The question is at which biaxial strain in the (0001) plane the mean nearest-neighbour distance of InAlN2 (P3m1) reaches 1.962 Å, within 0.001 Å. Calculations with CHGNet 0.3.0+D3(BJ) in the chgnet package answer it. Calculations are available only at -0.8, 0, +0.8 and +1.6 %, so the answer must be chosen from these settings.

In the first run, at 0 %, the value obtained is 1.959 Å.

It is known that stretching a crystal usually moves its atoms apart. The present value is too low, so the search moves to +0.8 % and obtains 1.962 Å.

This meets the target of 1.962 Å within the tolerance, and no further runs are needed.